### Finding a crystal with the wanted effective electron mass among crystals of three elements

Among 15 crystals of three elements, I wanted one with an effective electron mass of 1.71 mₑ, to within 0.06 mₑ. The effective electron mass was calculated with PBEsol in Quantum ESPRESSO for one candidate at a time. I used structures that had already been relaxed with PBE.

Earlier calculations already give the band gap for all candidates. Here they are:

```
candidate          band gap (eV)
Zr3HfS8 (P-42m)              0.9
SnSiO4 (F-43m)               2.8
MgCO3 (R-3c)                 4.9
SiGe5N8 (Pm)                 2.1
CsReO4 (I4_1/amd)            4.2
LaScO3 (P-3m1)               3.0
Al2CdS4 (I-4)                2.6
Al4SbAs3 (R3m)               0.5
GeSnO4 (Cmmm)                0.6
Li2SnF6 (P-31m)              4.9
Si3Ge3N8 (P-6)               3.0
AlIn3O6 (R3)                 1.5
NbAlO4 (I4_1/a)              2.9
LiBiTe2 (R-3m)               1.0
Y2Si2O7 (C2/m)               4.7
```

I chose the next candidate using a trend from earlier results for crystals of three elements: where the band gap is larger, the effective electron mass is mostly larger as well.

1. The first candidate is Al4SbAs3, and its effective electron mass comes out as 0.09 mₑ.
2. Too low. I moved to CsReO4, whose band gap is larger at 4.2 eV, and got 2.50 mₑ.
3. To bring the value down I chose Al2CdS4, with a smaller band gap (2.6 eV). It gives 0.25 mₑ.
4. Since the result is below the target, I picked LaScO3, with a larger band gap of 3.0 eV. Its result is 1.68 mₑ.

This crystal is the match, and the search is finished after four runs.